**Selecting one of the crystals of three elements by its maximum zone-centre phonon frequency without LO shift**

Goal: a maximum zone-centre phonon frequency without LO shift of 790.3 cm⁻¹, within 40.0 cm⁻¹. Candidates: 15 crystals of three elements. Method: PBEsol in the unnamed plane-wave code, one candidate per run. Each candidate's volume per atom has been calculated before. The values are listed below.

| candidate | volume per atom (Å³) |
|---|---|
| InPO4 (I4_1/amd) | 11.07 |
| BaTiO3 (P4mm) | 12.65 |
| B4PN3 (P3m1) | 7.13 |
| Ti3Cu2Mo (P-3m1) | 14.37 |
| Ti3NbSi4 (Pmm2) | 14.85 |
| MgSO4 (Cmcm) | 11.92 |
| Ti3TaSi4 (Pmm2) | 14.82 |
| Ti3MoSi2 (P-3m1) | 14.47 |
| ZnBe6Ni (R-3m) | 8.78 |
| In3Sb2As (I-4m2) | 32.42 |
| SiSnP2 (I-42d) | 20.68 |
| ZnSnAs2 (I-42d) | 25.02 |
| AlIn6Sb7 (R3) | 33.80 |
| SnSiO4 (F-43m) | 22.37 |
| Li2HfF6 (P-31m) | 10.99 |

In crystals of three elements, volume per atom and maximum zone-centre phonon frequency without LO shift mostly move in opposite directions: a larger volume per atom goes with a lower maximum zone-centre phonon frequency without LO shift. Earlier results show this, and we use it here.

The first candidate is Li2HfF6. Its maximum zone-centre phonon frequency without LO shift comes out at 580.1 cm⁻¹. This is too low. So the next crystal should have a smaller volume per atom. We take B4PN3, with volume per atom 7.13 Å³. It gives 1120.7 cm⁻¹. A straight line through the last two results reaches the target at a volume per atom near 9.49 Å³. The closest candidate still left is ZnBe6Ni (8.78 Å³), which gives 581.5 cm⁻¹. The search ends here without a match. The results so far and the search rule place the wanted volume per atom between 7.13 Å³ and 8.78 Å³. No untried candidate falls in that range. The closest result is that of ZnBe6Ni, at 581.5 cm⁻¹.